### Searching crystals that contain boron for a given volume per atom

The search covers 11 crystals that contain boron. For each candidate, VASP calculates the volume per atom with PBE. The target is 16.4 Å³, with a tolerance of 0.4 Å³. Each candidate's mean atomic mass is available before the search starts. The values are as follows.

| candidate | structure | mean atomic mass (u) |
|---|---|---|
| La2AlCo2B2 | C2/c | 63.5 |
| FeMoB | Fmmm | 54.2 |
| Hf4Fe2B | Fd-3m | 119.5 |
| Co3NiB2 | Fmm2 | 42.9 |
| GaBSbP | R3m | 58.3 |
| V11FeB8 | P2/m | 35.1 |
| Tb3VB5C2 | Cmcm | 55.1 |
| AlBSbP | P3m1 | 47.6 |
| Ti2Mn6B5 | R-3m | 36.9 |
| BSbO4 | P3_121 | 32.8 |
| Mn3Cr2B2 | C2/c | 41.5 |

Earlier results cover crystals that contain boron. They show that a higher mean atomic mass mostly comes with a larger volume per atom. The workflow uses this to pick candidates.

1. Candidate one is Mn3Cr2B2. It yields 9.5 Å³.
2. The value is too low. La2AlCo2B2 is calculated next, because its mean atomic mass of 63.5 u is higher. The result is 16.2 Å³.

This crystal is the one that was looked for. The search ends here.